At which pressure does the band gap of AlInSbP (Pmm2) come to 0.187 eV, within 0.004 eV? Calculations with LDA in Elk 10.4.9 answer this. The crystal structures were relaxed beforehand with r2SCAN, a different method from the one used for these values. For this exercise, the available settings are limited to 0, 0.5, 1 and 2 GPa.

The first run, at 0 GPa, gives 0.160 eV. Since the starting setting was an extreme one and its result came out too low, the search can only move in one direction. Trying 0.5 GPa gives 0.186 eV. That is close enough to 0.187 eV to lie within the tolerance, so the search stops after two runs.